### Choosing the strain along [100] under uniaxial stress for a set uniaxial stress in La2Ga8Co (P4/mmm)

This search looks for the strain along [100] under uniaxial stress that gives La2Ga8Co (P4/mmm) a uniaxial stress of -2.355 GPa ± 0.200 GPa. The runs are made with PET-OMat-S in UPET 0.3.1. The available settings are limited to -2, -1, +1 and +2 %.

The first run, at +2 %, gives 1.982 GPa. So far the value is too high. It is known that more stretching needs more tensile stress. This points to -1 % as the next setting. The result is -1.115 GPa. A linear estimate from the last two runs puts the target at about -2.2 %. The closest setting on offer is -2 %. It gives -2.301 GPa. This meets the target of -2.355 GPa. The search took three runs.